Among 15 crystals that contain indium, we look for one whose band gap comes to 0.39 eV, with a tolerance of 0.04 eV. We compute the band gap candidate by candidate, using PBEsol+D3(BJ) in GPAW. The crystal structures come from an earlier relaxation with r2SCAN+D3(BJ). The following table gives the mean atomic mass for each candidate, which is known before the search.

| candidate | structure | mean atomic mass (u) |
|---|---|---|
| GaInS3 | Cmc2_1 | 56.14 |
| Ga4In2SeS5 | Cm | 62.32 |
| Ga3InTe2SeS | Cm | 86.28 |
| In4Se3S | P-6m2 | 91.03 |
| InSe | R3m | 96.90 |
| Ga3InSe4 | Cm | 79.98 |
| Ga2In2TeSe3 | P3m1 | 91.70 |
| GaIn3S4 | Cm | 67.80 |
| In8Te2Se3S3 | Cm | 94.18 |
| InSe | C2/m | 96.90 |
| Ga3InSe4 | P2_1/m | 79.98 |
| In2SeS | Cm | 85.17 |
| GaIn3Te4 | P3m1 | 115.57 |
| GaIn2SeS3 | P3m1 | 67.79 |
| In2Te3 | R-3m | 122.49 |

The choice follows a trend from earlier results. In crystals that contain indium, the band gap is mostly smaller when the mean atomic mass is higher.

We start with Ga2In2TeSe3, whose band gap comes out at 0.00 eV. With the result below the target, we turn to a lower mean atomic mass. The candidate Ga3InSe4 (Cm) has a mean atomic mass of 79.98 u and gives 0.63 eV. A straight line through the last two results places the target at a mean atomic mass of about 84.44 u. Of the remaining candidates, In2SeS comes closest (85.17 u), and it gives 1.08 eV. The result for In2SeS moves away from the target, against the rule of thumb, so the mean atomic mass is not all that counts. We continue the search. To bring the result down, we look for a crystal with a higher mean atomic mass. In4Se3S, at 91.03 u, gives 0.41 eV. This matches 0.39 eV within the tolerance, so the search ends here after four runs.